Sought here is the biaxial strain in the (0001) plane at which ZrNCl (R-3m) attains a minimum direct gap of 2.209 eV, within 0.020 eV, as calculated with LDA in FLEUR MaX-R8.1. With r2SCAN+D3(BJ), the crystal structures had been relaxed prior to the calculations reported here. Runs are restricted to -4.5, -3, -1.5 and 0 %, and no intermediate settings can be computed.

With the first setting, −4.5 %, the value is 2.540 eV. Because the opening run already used the outermost setting and came out too high, the search could move in one direction only. The next run used −1.5 %, with the result 2.195 eV. With this, the search is complete after two runs.